The problem is to find which of 16 crystals that contain molybdenum has a transverse speed of sound of 2.38 km/s, within 0.08 km/s. The transverse speed of sound is calculated with PET-MAD-S 1.6 in UPET, for one candidate at a time.

The table below lists the mean nearest-neighbour distance of the candidates, as obtained in earlier calculations.

```
candidate   structure  mean nearest-neighbour distance (Å)
AlPtMo6         P-4m2                                2.532
WMoSiGe3           Cm                                2.639
AlGaMo6          Pm-3                                2.543
Ti2MoCN2         P3m1                                2.105
HfMoCN            R3m                                2.193
TiMoN2            R3m                                1.948
Nb4WMo3        I4/mmm                                2.794
MoAsP              Cm                                2.476
Mo3Si5C8         P3m1                                1.913
Ta2Nb2MoC5       R-3m                                2.219
NbMoO4         Pmn2_1                                1.975
PtRhMo6        P4/mmm                                2.775
Zr2Mo2SiC3     P6_3mc                                2.264
Nb5MoB3C3        P3m1                                2.227
WMoP3N             Cm                                2.047
TaMo2CN2         P3m1                                2.181
```

For crystals that contain molybdenum, earlier results indicate that the transverse speed of sound is mostly lower where the mean nearest-neighbour distance is larger. The choice of candidate is guided accordingly.

The search starts at MoAsP, whose calculated transverse speed of sound is 3.66 km/s.

The result exceeds the target. We therefore turn to Nb4WMo3, whose mean nearest-neighbour distance is larger at 2.794 Å, and obtain 2.40 km/s.

This crystal is therefore the one sought, and the search ends here.